# Determination of the pressure that yields a prescribed mean nearest-neighbour distance in BaCaHf2O6 (P4/mmm)

At which pressure does the mean nearest-neighbour distance of BaCaHf2O6 (P4/mmm) come to 2.2327 Å, within 0.0020 Å? This is determined below with r2SCAN in the unnamed plane-wave code. The settings considered here are restricted to 0, 3, 6 and 9 GPa.

An initial run is made at 6 GPa and results in 2.2091 Å.

It is known that pressure usually brings the atoms closer together. With the current value too low, the calculation was therefore repeated at 0 GPa, which yielded 2.2333 Å. The target is thus reached within the tolerance, and the search was completed after two runs.